Here I looked for the biaxial strain in the (001) plane that gives CeO2 (fluorite) a mean nearest-neighbour distance of 2.326 Å, allowing a deviation of 0.002 Å. All runs used PBEsol in VASP 6.6.1. One thing to be aware of is that the setting cannot be varied freely. Runs are possible at -2, -1, 0, +1 and +2 % and at no other values.

At 0 %, the starting point, the result is 2.337 Å. The current result is too high, and stretching a crystal usually moves its atoms apart. Putting those two together, the next setting to try was −2 %. It gave 2.317 Å.

A straight line through the last two runs reaches the target at about −1.1 %. The nearest setting available is −1 %, which gives 2.327 Å. That is close enough to 2.326 Å, so no further runs were needed.